We want the biaxial strain in the (001) plane at which the density of Hf2TiCN2 (I4mm) comes to 11.180 g/cm³, give or take 0.020 g/cm³. Calculations with PBEsol in VASP should tell us. The choice is restricted to the settings we can actually run, which are -1, -0.5, 0, +0.5 and +1 %.

First up is 0 %, giving 11.148 g/cm³. So far the result is too low. We know that stretching a crystal usually lowers its density, so that points to -0.5 % as the next setting. It gives 11.238 g/cm³. No setting hits the target. The target of 11.180 g/cm³ falls between the results for -0.5 % and 0 %, but neither lands within the tolerance. The closest is 0 %, at 11.148 g/cm³. A straight line between the two puts the target at roughly -0.18 %.